Which of these 13 crystals that contain silicon has a minimum direct gap of 1.05 eV, within 0.20 eV? I calculated the minimum direct gap with HSE06@PBE in GPAW, one candidate at a time. The crystal structures were relaxed with PBEsol before these calculations.

This table gives the mean atomic mass of each candidate, known before the search.

\begin{tabular}{lr}
\hline
candidate & mean atomic mass (u) \\
\hline
CdMoSiO6 (P312) & 36.9 \\
ZrSiO4 (Imm2) & 30.6 \\
Si3N4 (Fd-3m) & 20.0 \\
BeSiAs2 (I-42d) & 46.7 \\
Sr6SiGeO2 (Imm2) & 65.8 \\
HfSi2SnO8 (Immm) & 40.1 \\
HfSi5Ge6 (C2) & 62.9 \\
MgAg2SiS4 (I-4) & 49.5 \\
Li2CdSiO4 (C2/m) & 27.3 \\
SiC5 (P-3m1) & 14.7 \\
Si4GeC (P-1) & 32.8 \\
SiGeO4 (P-6m2) & 27.5 \\
Si2Se3S (C2) & 54.2 \\
\hline
\end{tabular}

Earlier results for crystals that contain silicon show that those with a higher mean atomic mass mostly have a smaller minimum direct gap. I used this to guide the choice.

For Li2CdSiO4, the first one I calculated, the minimum direct gap is 4.39 eV. Above the target, so I went to a higher mean atomic mass. Si2Se3S (54.2 u) gives 3.39 eV. That is too high, so next is a crystal with a higher mean atomic mass: Sr6SiGeO2, with 65.8 u. It gives 0.64 eV. The linear estimate from the last two points gives a mean atomic mass of about 64.1 u. Of the remaining crystals, HfSi5Ge6 comes closest at 62.9 u, with 1.08 eV. This crystal is the match, and the search is finished after four runs.